For SiGeN2O (P2_1), the share of N replaced by S that gives a lattice parameter b of 5.021 Å, within 0.004 Å, is sought with PBEsol calculations in Quantum ESPRESSO. The search is limited to runs at 0, 8.33, 12.5 and 25 %.

The first run, at 0 %, gives 4.988 Å. The first run sat at the edge of the settings and fell short. Only one side is left to try. 12.5 % comes next and yields 5.023 Å. That is close enough to 5.021 Å, within tolerance, so no further run is made.